The task: among 12 crystals that contain indium, find one with a longitudinal speed of sound of 6.958 km/s, give or take 0.200 km/s. Each candidate is calculated separately with SevenNet-l3i5, using SevenNet. For each candidate, the mean nearest-neighbour distance is known from earlier calculations and is shown in the table.

```
candidate	structure	mean nearest-neighbour distance (Å)
AlIn4N5	R-3m	2.281
MgHfInC	P-6m2	2.484
Sc2GaInS6	R3	2.502
MgAlInO4	R3m	1.960
InN	zinc blende	2.191
In5CuSe8	F-43m	2.635
In4AsP3	P-43m	2.598
ScInSiGeO7	P1	1.768
Sc4In3N7	C2/m	2.265
Sc2GaInO6	P-3m1	2.088
AlGa4InSb6	P3m1	2.709
Al3InO6	R3	1.911
```

Among crystals that contain indium, a larger mean nearest-neighbour distance has mostly gone with a lower longitudinal speed of sound in earlier results, which tells us where to look. Our first calculation is for InN, and it gives a longitudinal speed of sound of 5.327 km/s. This is too low, so a crystal with a smaller mean nearest-neighbour distance is chosen next: Al3InO6, with a mean nearest-neighbour distance of 1.911 Å. It gives 8.292 km/s. Using a linear estimate through the last two points, we aim for a mean nearest-neighbour distance of about 2.037 Å. That leads us to Sc2GaInO6, with 2.088 Å, and the result is 6.558 km/s. A straight line through the last two results puts the target at a mean nearest-neighbour distance of about 2.047 Å. Of the remaining candidates, MgAlInO4 comes nearest (1.960 Å), and it gives 7.016 km/s. That matches the target of 6.958 km/s, so the search ends with this crystal.